The density of Ba2TiSnO6 (Fm-3m) depends on the biaxial strain in the (001) plane. Target: 6.384 g/cm³, tolerance 0.020 g/cm³. Each run is a PET-OMat-S+D3(BJ) calculation in UPET. Results can be obtained only for -2, -1, 0, +1 and +2 %.

At 0 %, the first calculation gives 6.547 g/cm³. The value so far is too high. Since stretching a crystal usually lowers its density, the next setting is +1 %. It gives 6.462 g/cm³.

By a straight line through the last two results, the target lies at about +1.9 %. Closest setting: +2 %. It gives 6.377 g/cm³. This falls within the tolerance, and the search is done.